## Control of Drude plasma energy in MoC (WC type) by pressure

Calculations with PBE in VASP are used to find the pressure that brings the Drude plasma energy of MoC (WC type) to 4.27 eV within 0.01 eV. Only the following settings can be evaluated: 0, 3, 6, 9 and 12 GPa.

The starting point is 0 GPa. The result there is 4.16 eV.
With the first run at the limit of the range giving too low a value, the remaining settings all lie on one side of it. Of these, 3 GPa is taken next. The result is 4.20 eV.
Using a linear estimate from the last two runs, the target lies at about 8.2 GPa. The nearest available setting, 9 GPa, gives 4.27 eV.
The result is close enough to the target, and the search stops after three runs.